The aim is to identify, among 11 films that contain iron, a crystal whose net spin moment per atom is 1.79 μB within 0.05 μB. Calculations with LDA in CP2K are performed on one candidate at a time. The atomic positions and cell shapes were taken from earlier relaxations carried out with PBE. For each candidate the density of states near the Fermi level is known from prior calculations, as set out below.

| candidate | crystal structure | film | DOS within 0.2 eV of the Fermi level (states/eV per atom) |
|---|---|---|---|
| FeNi6(100) | C2/m | 4.1 Å | 1.61 |
| Fe4Ag(111) | – | 8 Å, Ag at the surface | 0.68 |
| FeGe(10-10) | P6/mmm | 5.7 Å | 0.70 |
| Fe2Ni(001) | I4/mmm | 5.6 Å | 1.06 |
| Fe3Ge(111) | Cu3Au type | 10.5 Å | 0.72 |
| FeCu4(10-11) | R-3m | 6.6 Å | 0.52 |
| Fe2TeSe(11-20) | P-6m2 | 4.0 Å | 1.64 |
| FeNi(11-20) | R-3m | 5.0 Å | 1.12 |
| AlFe(110) | CsCl type | 4.1 Å | 0.92 |
| FeB(001) | Pnma | 8.0 Å | 0.65 |
| Fe2NiCu(110) | P4/mmm | 3.6 Å | 0.99 |

The choice of candidates rests on earlier findings for films that contain iron, according to which their densities of states near the Fermi level and net spin moments per atom mostly increase together.

For AlFe(110), the first candidate, the net spin moment per atom is found to be 1.14 μB. As the result is too low, FeNi6(100) is chosen next, its density of states near the Fermi level of 1.61 states/eV per atom being higher. It produces 1.06 μB. The calculation for FeNi6(100) departs from the target rather than approaching it. This indicates that other factors besides the density of states near the Fermi level play a part. The search goes on. Since the value falls short of the target, the search turns to a crystal with a higher density of states near the Fermi level, namely Fe2TeSe(11-20) (1.64 states/eV per atom). The result is 1.74 μB. With this value the search is complete, as this crystal meets the requirement.